This study searches 11 crystals that contain oxygen for a density of 9.1 g/cm³ within 0.1 g/cm³. Each candidate is evaluated in turn with PBE+D3(BJ) as implemented in CP2K 2026.2. The candidates and their known values of the mean atomic mass are given in the following table.

| candidate | structure | mean atomic mass (u) |
|---|---|---|
| HgBiO2 | P6_3/mmc | 110 |
| Mg2GeSnO4 | Pm | 38 |
| Ba2SrSn3O9 | P-3m1 | 57 |
| GeSnCO | R3m | 55 |
| Mg4SO3 | Pm-3m | 22 |
| ZnSiO3 | C2/m | 28 |
| ZnSnO3 | R32 | 46 |
| MgSiO3 | R3c | 20 |
| ZnO | zinc blende | 41 |
| K2Zn2O3 | P2_1/c | 37 |
| GeO2 | P3_121 | 35 |

For crystals that contain oxygen, earlier data suggest that the density is mostly higher where the mean atomic mass is higher, which is used to direct the search.

Mg4SO3 is calculated first and gives 3.1 g/cm³.

The result is below the target, so Ba2SrSn3O9, with a higher mean atomic mass of 57 u, is calculated next and gives 6.6 g/cm³.

Since the result lies below the target, the next candidate should have a higher mean atomic mass. The choice is HgBiO2 (110 u), giving 9.1 g/cm³.

Agreement with 9.1 g/cm³ is achieved within the tolerance, identifying this crystal as the one sought.